We are looking for a crystal among 12 crystals of three elements whose density is 2.97 g/cm³, to within 0.30 g/cm³. Each candidate is calculated with PET-MAD-S 1.6 in UPET, one after the other.

The candidates and their known mean atomic mass are listed in the table.

```
candidate  structure  mean atomic mass (u)
Ta3NbC2         C2/m                109.96
LaNi2Si2      I4/mmm                 62.49
Ta3V2C5         C2/m                 70.48
WMoO6         P4/nmm                 46.97
Ga2CS           P3m1                 45.88
LaGaPt         P-62m                134.57
SrHfO3        I4/mcm                 62.82
Si10SnC           Cm                 34.30
Zr3NbC4         R-3m                 51.83
Al5Sb2As3       Imm2                 60.32
CaLa2Se4       I-42d                 90.54
CdZnS2        P6_3mc                 60.48
```

A useful guide comes from earlier results for crystals of three elements: where the mean atomic mass is higher, the density is mostly higher as well.

We started with Al5Sb2As3, which gives 3.94 g/cm³. Too high. We therefore moved to a lower mean atomic mass and took Zr3NbC4, with 51.83 u. It yields 6.84 g/cm³. Here the rule of thumb fails. Zr3NbC4 moves away from the target, so more than the mean atomic mass matters. Since the value is too high, we picked Si10SnC, which has a lower mean atomic mass of 34.30 u. The result is 2.96 g/cm³. This is within the tolerance, so this crystal is the one sought.